# How I found the pressure for a chosen lattice parameter a in LaScAl2O6 (Imm2)

The question is at which pressure the lattice parameter a of LaScAl2O6 (Imm2) reaches 5.2703 Å, within 0.0020 Å. I answered it with PBEsol calculations in SIESTA. My runs are limited to 0, 1.5, 3 and 4.5 GPa, with nothing in between.

At 0 GPa the first calculation gives 5.2980 Å. At this point the value is too high. Since pressure usually shortens the lattice parameters, I moved to 1.5 GPa, which gave 5.2846 Å. Fitting a straight line to the last two points puts the target near 3.1 GPa, so I ran the closest available setting, 3 GPa, and got 5.2716 Å. This is close enough to 5.2703 Å, so no further runs were needed.

To sum up, here is each run in the sequence I carried them out:

| pressure (GPa) | a (Å) |
|---|---|
| 0 | 5.2980 |
| 1.5 | 5.2846 |
| 3 | 5.2716 |